# Al3Ni9C (P4/mmm): biaxial strain in the (001) plane required for a target volume per atom

At which biaxial strain in the (001) plane does the volume per atom of Al3Ni9C (P4/mmm) come to 11.33 Å³, within 0.02 Å³? This is determined with PBE in VASP. The accessible settings are limited to -2.4, -1.2, 0, +1.2 and +2.4 %.

The first run, at 0 %, gives 11.14 Å³. The result is too low. It is known that stretching a crystal usually gives it more volume, which points to +2.4 %. The run at +2.4 % gives 11.33 Å³. This lies within tolerance, so the search stops after two runs.